Among 11 crystals that contain silicon, one with a volume per atom of 13.83 Å³ (tolerance 0.50 Å³) is sought. Candidates are calculated one by one using PBE in VASP 6.6.1.

For guidance, the mean atomic mass of each candidate is known and tabulated here.

| candidate | structure | mean atomic mass (u) |
|---|---|---|
| Si2NF2 | I4/mmm | 21.63 |
| Si5P13 | P1 | 30.17 |
| SnSiO4 | P-42_1m | 35.13 |
| Si4C | I4/m | 24.87 |
| SiC3 | R-3m | 16.03 |
| Si3F | P6_3/m | 25.81 |
| Si3Br2 | P4/mbm | 48.81 |
| Si3Sn2 | P-3m1 | 64.33 |
| MoSi3 | Pm-3n | 45.05 |
| Si4B | I4_1/a | 24.63 |
| RbSi2 | I4_1md | 47.21 |

The choice of candidates follows a trend seen earlier for crystals that contain silicon. Where the mean atomic mass is higher, the volume per atom is mostly larger as well. First candidate: SiC3. Calculated volume per atom: 11.37 Å³. The value falls short of the target. Next is Si2NF2, which has a higher mean atomic mass (21.63 u). Result: 12.55 Å³. A straight line through the last two results puts the target at a mean atomic mass of about 27.70 u. Of the remaining candidates, Si3F (25.81 u) is nearest. It gives 14.00 Å³. This crystal meets the target, and no further candidates need to be checked.